Our task concerns C (diamond). We look for the strain along [111] under uniaxial stress at which its mean nearest-neighbour distance is 1.529 Å, within 0.002 Å. The calculations use non-SCC DFTB and run in DFTB+. Keep in mind that only a few settings are available. They are -2.4, -1.2, 0, +1.2 and +2.4 %.

Let us start with 0 %. The result is 1.545 Å. The current value is too high. Here the physics helps, since stretching a crystal usually moves its atoms apart. The next setting is therefore -2.4 %. It gives 1.515 Å.

Draw a straight line through the last two runs. It reaches the target at about -1.3 %. The nearest available setting is -1.2 %, which gives 1.529 Å. The result at -1.2 % is 1.529 Å. That lies within the tolerance. The search ends here.